# Picking one of the indium-doped crystals that contain tellurium by its substitution energy

Which of 10 indium-doped crystals that contain tellurium has a substitution energy of 1.5 eV, within 0.1 eV? To find out, we calculate the substitution energy for one candidate after another with rev-vdW-DF2 in VASP 6.6.1.

Earlier calculations already give the change in volume per atom of each candidate, as listed in the table below.

| candidate | crystal structure | defect | change in volume (%) |
|---|---|---|---|
| Pt3TeSe2S3 | Cm | In-doped, cell of 27 atoms | 3.369 |
| WSnTe4 | P-6m2 | In-doped, cell of 24 atoms | -0.005 |
| W2Mo2Te7Se | P3m1 | In-doped, cell of 36 atoms | 2.018 |
| NbMoTe2Se2 | P-6m2 | In-doped, cell of 24 atoms | 3.145 |
| ScGe2SbTe5 | P3m1 | In-doped, cell of 36 atoms | 0.808 |
| NbWTe2Se2 | P3m1 | In-doped, cell of 24 atoms | 3.133 |
| TiMoTe2S2 | P3m1 | In-doped, cell of 24 atoms | 2.015 |
| Mo2Te2SeS | P3m1 | In-doped, cell of 24 atoms | 3.061 |
| FeTe | Cmme | In-doped, −2.4% biaxial strain in the (001) plane, cell of 32 atoms | 1.659 |
| ScGeSbTe4 | R3m | In-doped, cell of 28 atoms | 0.748 |

Earlier results for indium-doped crystals that contain tellurium show that those with a larger change in volume per atom mostly have a higher substitution energy, and this guides which candidate to try next.

For In-doped ScGe2SbTe5, the first candidate, the calculation yields -0.1 eV. Below target. The next choice is In-doped W2Mo2Te7Se, with a larger change in volume per atom of 2.018 %. Its result is 3.1 eV. Fitting a straight line through the two most recent results gives a change in volume per atom of about 1.413 %, and the nearest remaining candidate, In-doped FeTe at 1.659 %, yields 1.5 eV. That matches the target of 1.5 eV closely enough, and this crystal is the one the search was after.